### Finding the biaxial strain in the (110) plane that gives AlSb (zinc blende) a chosen minimum direct gap

The task is to find the biaxial strain in the (110) plane at which AlSb (zinc blende) has a minimum direct gap of 0.6 eV, to within 0.1 eV. The calculations use WC in ABINIT 10.8.3. The crystal structures used here had been relaxed beforehand with PBE. Only the following settings are available for runs: -1.5, 0, +1.5 and +3 %.

Starting at 0 %, we find 1.2 eV.
Too high, but a single point says nothing about the slope. We therefore run at +3 %, which gives 0.6 eV.
Since this is within the tolerance, the search is finished after two runs.